## Which of the crystals that contain beryllium comes closest to the wanted minimum direct gap

The search concerns 12 crystals that contain beryllium. The aim is to find one with a minimum direct gap of 0.7 eV ± 0.1 eV, calculating the candidates one at a time with PBEsol in GPAW. Earlier calculations provide the following volume per atom for the candidates.

| candidate | volume per atom (Å³) |
|---|---|
| ZnBeTeSe (R3m) | 22.16 |
| K2Be2SbAs (P-6m2) | 24.65 |
| MgBeHg2Te4 (P3m1) | 31.08 |
| KBeSb (P6_3/mmc) | 26.87 |
| BeCd2Se3 (P3m1) | 24.17 |
| Zn3Be2HgS6 (P3m1) | 18.47 |
| Be2Cd4Se3S3 (P3m1) | 22.53 |
| CaBe2Sb2 (P-3m1) | 21.53 |
| ZnBeS2 (P3m1) | 16.72 |
| BeCd3SeS3 (R3m) | 22.32 |
| LiBeP (P4/nmm) | 12.92 |
| BeCdTeSe (P3m1) | 24.87 |

Among crystals that contain beryllium, a larger volume per atom has mostly gone with a smaller minimum direct gap in earlier results. The choice of candidates follows this. The first candidate is BeCd2Se3. Its minimum direct gap comes out as 0.9 eV. A value above the target calls for a larger volume per atom. The choice is BeCdTeSe, whose volume per atom is 24.87 Å³, and its result is 0.5 eV. A value below the target calls for a smaller volume per atom. The choice is K2Be2SbAs, whose volume per atom is 24.65 Å³, and its result is 0.6 eV. The target was 0.7 eV. This crystal meets it within the tolerance, so the search stops here.